## Screening crystals that contain molybdenum for a target transverse speed of sound

Which of 16 crystals that contain molybdenum has a transverse speed of sound of 2.6 km/s, within 0.1 km/s? To answer this, the transverse speed of sound of one candidate after another is calculated with PET-MAD-S 1.6 in UPET 0.3.1.

The mean atomic mass is already known for each candidate and is listed in the following table.

<table>
<tr><th>candidate</th><th>mean atomic mass (u)</th></tr>
<tr><td>Zr2TiMoN4 (P2/m)</td><td>47.79</td></tr>
<tr><td>Rh9Mo (P-6m2)</td><td>102.21</td></tr>
<tr><td>Mo2Si3Ge (Amm2)</td><td>58.13</td></tr>
<tr><td>WMo2O9 (Cmmm)</td><td>43.31</td></tr>
<tr><td>WMoPb2O8 (I-4)</td><td>68.52</td></tr>
<tr><td>VZn6Mo (P4/mmm)</td><td>67.40</td></tr>
<tr><td>TaMo2 (P-3m1)</td><td>124.28</td></tr>
<tr><td>ZrHfMo2N4 (P2/m)</td><td>64.71</td></tr>
<tr><td>Ta2Mo5 (I4/mmm)</td><td>120.24</td></tr>
<tr><td>NbW2MoSi8 (P2/m)</td><td>65.10</td></tr>
<tr><td>VMoGe4 (Cmmm)</td><td>72.90</td></tr>
<tr><td>W2MoSi6 (C2/m)</td><td>70.24</td></tr>
<tr><td>V4MoSi3 (I4/mcm)</td><td>48.00</td></tr>
<tr><td>Ti3MoN2 (Imm2)</td><td>44.59</td></tr>
<tr><td>Ga2Mo (P6_3/mmc)</td><td>78.47</td></tr>
<tr><td>Zr3NbMo2N6 (Cm)</td><td>53.54</td></tr>
</table>

Earlier results for crystals that contain molybdenum show that those with a higher mean atomic mass mostly have a lower transverse speed of sound. This trend guides the choice of the next candidate.

The first calculation, for ZrHfMo2N4, yields a transverse speed of sound of 4.2 km/s. The result lies above the target, so the next choice is Rh9Mo, with a higher mean atomic mass of 102.21 u. This gives 3.0 km/s. Joining the last two results with a straight line points to a mean atomic mass of about 114.71 u. Among those still untried, Ta2Mo5 (120.24 u) is nearest, and its result is 2.8 km/s. Since the last result is too high, TaMo2 is chosen next for its higher mean atomic mass of 124.28 u. The calculation gives 2.6 km/s. Its result matches the target of 2.6 km/s within the tolerance, so the search stops after four runs with this crystal.